Suppose we want a crystal with a surface energy of 0.31 J/m², give or take 0.07 J/m², among 9 films with (11-20) faces. We calculate the surface energy of the candidates one by one with PET-OMAD-S, using UPET.

We begin with what earlier calculations tell us: the mean nearest-neighbour distance of every candidate, shown in the table below.

\begin{tabular}{lrrr}
\hline
candidate & crystal structure & film & mean nearest-neighbour distance (Å) \\
\hline
PdPtSnSb(11-20) & P3m1 & 4.1 Å & 2.624 \\
ZnGeO3(11-20) & R3c & 5.0 Å & 1.867 \\
MoN(11-20) & WC type & 8.6 Å & 2.096 \\
GaAl3As4(11-20) & P-3m1 & 3.7 Å & 2.589 \\
Ta2Nb2C3(11-20) & R3m & 4.7 Å & 2.078 \\
GaInAs2(11-20) & R3m & 10.6 Å & 2.509 \\
Ga2In3AsP4(11-20) & R3m & 8.2 Å & 2.428 \\
ZnCdTeSe(11-20) & R3m & 4.3 Å & 2.477 \\
AlInAs2(11-20) & R3m & 8.3 Å & 2.509 \\
\hline
\end{tabular}

Earlier results for films with (11-20) faces show that those with a larger mean nearest-neighbour distance mostly have a lower surface energy. We used this to guide our choice of candidates.

First we calculate ZnGeO3(11-20), which gives 1.08 J/m². That lies above the target, so we move to MoN(11-20), which has a larger mean nearest-neighbour distance of 2.096 Å. The calculation gives 2.08 J/m². With MoN(11-20), the value went the wrong way, contrary to what the rule of thumb suggests. Evidently the mean nearest-neighbour distance alone does not decide the outcome. We carry on. We need to bring the value down, so the next crystal should have a larger mean nearest-neighbour distance. We pick GaAl3As4(11-20) (2.589 Å) and get 0.27 J/m². With this result the crystal meets the requirement, and the search stops.